We search 8 crystals of space group Pmmm for a density of 9.18 g/cm³, within 0.20 g/cm³, running PBE in GPAW 26.7.0 on a single candidate at each step. We already know the mean atomic mass of each candidate. The values follow.

| candidate | mean atomic mass (u) |
|---|---|
| MoSnO4F2 | 39.58 |
| AlInBi2 | 139.94 |
| ZrTi2VC4 | 35.74 |
| Ti3TaSi2Ge2 | 65.75 |
| NiAg2Pd | 95.21 |
| Al3GaAu2 | 90.77 |
| HfRu2W | 141.12 |
| Al4NiCu2Pt | 61.10 |

The search draws on earlier results for crystals of space group Pmmm, which show that a higher mean atomic mass mostly comes with a higher density.

1. The first candidate is Al4NiCu2Pt, with a density of 7.54 g/cm³.
2. Since the value is too low, the next choice is Al3GaAu2, with a higher mean atomic mass of 90.77 u. The calculation returns 7.72 g/cm³.
3. The result lies below the target. We move to a higher mean atomic mass and take NiAg2Pd (95.21 u), which yields 10.26 g/cm³.

The search closes without a result after three runs. To reach 9.18 g/cm³, the crystal needs mean atomic mass between 90.77 u and 95.21 u, according to the results so far and the search rule. The untried candidates all fall outside that range. Of the computed crystals, NiAg2Pd gives the closest value, 10.26 g/cm³.